The aim was to find the share of Hf replaced by Ti at which the band gap of ZrHf3O8 (P-42m) reached 2.92 eV, within 0.10 eV. Calculations with PBEsol in VASP were used to answer this. Only the settings 0, 33.3, 66.7 and 100 % were available for the runs.

A first calculation was made at 100 %. The result was 2.43 eV. The first run sat at one end of the range of settings and fell short of the target. With settings left on one side only, 33.3 % was chosen next. It gave 3.39 eV.

Following a straight line through the last two points, the target was expected at about 66 %. The next run, at 66.7 %, gave 2.95 eV. This met the tolerance, and no further runs were needed. In total, three runs were made.